The density should be 2.979 g/cm³, within 0.200 g/cm³. Candidates: 10 crystals that contain phosphorus, calculated in turn with SevenNet-l3i5 in SevenNet 0.13.0. The mean atomic mass is already known for every candidate:

| candidate | mean atomic mass (u) |
|---|---|
| MgGeP2 (I-42d) | 39.72 |
| In2AsP (R3m) | 83.88 |
| Fe2SbP (P-6m2) | 66.11 |
| AlGa2InAsP3 (Cm) | 56.14 |
| Ga5Sb2As2P (Imm2) | 77.30 |
| WP2 (Cmc2_1) | 81.93 |
| CdSiAsP (Cc) | 61.60 |
| Ni2SbPS2 (P2_1) | 55.71 |
| Ga4In2AsP5 (Cm) | 61.53 |
| B4P3N (P6_3mc) | 18.77 |

Earlier results for crystals that contain phosphorus show that those with a higher mean atomic mass mostly have a higher density. This guides the choice of the next candidate. The search starts at Ga4In2AsP5, which gives a density of 4.426 g/cm³. To bring the value down, MgGeP2 is chosen for its lower mean atomic mass (39.72 u). Result: 2.921 g/cm³. The result is close enough to 2.979 g/cm³, and the search ends with this crystal.